Matching a required minimum direct gap within crystals that contain sulfur

This memo records a search among 10 crystals that contain sulfur for a minimum direct gap of 2.3 eV within 0.1 eV, calculating one candidate at a time with HSE06@PBE in GPAW 26.7.0. Structural relaxation was done separately, with rev-vdW-DF2, prior to these calculations.

The mean atomic mass of each candidate is already known and is listed below.

\begin{tabular}{lrr}
\hline
candidate & structure & mean atomic mass (u) \\
\hline
Pb4SeS3 & P4/mmm & 125 \\
Zn3CS & R32 & 48 \\
HgPbSeS & R3m & 130 \\
CdSnP2S6 & R-3 & 49 \\
Sn2SbS2Br3 & Cmc2\_1 & 83 \\
Sn3SO6 & Cmcm & 48 \\
SnPbSeS & Pm & 109 \\
Ge4TeSeS2 & Cm & 70 \\
PtSn2Se2S4 & P-3m1 & 80 \\
ZrSO & P3m1 & 46 \\
\hline
\end{tabular}

Among crystals that contain sulfur, mean atomic mass and minimum direct gap mostly move in opposite directions in earlier results: a higher mean atomic mass goes with a smaller minimum direct gap. The search uses this.

1. Starting with Ge4TeSeS2, the calculated minimum direct gap is 1.3 eV.
2. To raise the value, a crystal with a lower mean atomic mass is taken: ZrSO, at 46 u. Its result is 3.5 eV.
3. A straight line through the last two results places the target at a mean atomic mass of about 59 u. Of the remaining candidates, CdSnP2S6 is nearest, at 49 u, and gives 2.1 eV.
4. The result is below the target, so the next candidate has a lower mean atomic mass: Zn3CS, at 48 u. It gives 2.3 eV.

This crystal is the one sought. The search is complete.